Finding the biaxial strain in the (11-20) plane that gives B2PN (P3m1) a desired density

Calculations with PBE in Quantum ESPRESSO 7.5 are used to determine the biaxial strain in the (11-20) plane at which B2PN (P3m1) reaches a density of 3.07 g/cm³, allowing a deviation of 0.01 g/cm³. Calculations are available only at -1, 0, +1 and +2 %, so the answer can be given only in terms of these settings.

Starting at 0 %, the first run returns 3.12 g/cm³. It is established that stretching a crystal usually lowers its density. As the value found up to this point is too high, the search continued at +2 %, where the calculation gave 3.02 g/cm³. A linear estimate based on the last two runs puts the target near +1.0 %. Since the closest setting available is +1 %, the run is made there, with a result of 3.07 g/cm³. The result is thus within the tolerance, which concludes the search after three runs.